The aim is to find the pressure giving HfSnSe2S2 (P3m1) a band gap of 0.706 eV, accurate to 0.001 eV. Each run is an optB88-vdW calculation in CP2K. Any answer must be taken from the settings that can actually be run, which are 0, 1, 2 and 4 GPa.

The first run, at 2 GPa, gives 0.646 eV. That is too low, and a single run does not show which way to go, so a second run is made at 1 GPa. It gives 0.706 eV. The result lies within the tolerance, which ends the search after two runs.